This workflow looks for the pressure that brings the volume per atom of ZnGa2SiO6 (P-6m2) to 10.16 Å³, allowing a deviation of 0.06 Å³, and answers the question with rev-vdW-DF2 calculations in VASP 6.6.1. No runs can be made between the listed settings, which are 0, 2, 4 and 8 GPa.

Starting at 0 GPa, the workflow obtains 10.67 Å³.

The latest result is too high. The next setting is taken from the side indicated by the fact that pressure lowers the volume per atom, so the search proceeds to 4 GPa, where the value is 10.29 Å³.

The direction of the last step was right but its size was too small, so 8 GPa is tried next and gives 10.01 Å³.

No available setting meets the tolerance. The target of 10.16 Å³ lies between the results of the neighbouring settings 4 GPa and 8 GPa, but both miss it by too much. Of the two, 4 GPa comes closest with 10.29 Å³, and linear interpolation places the target at roughly 5.9 GPa.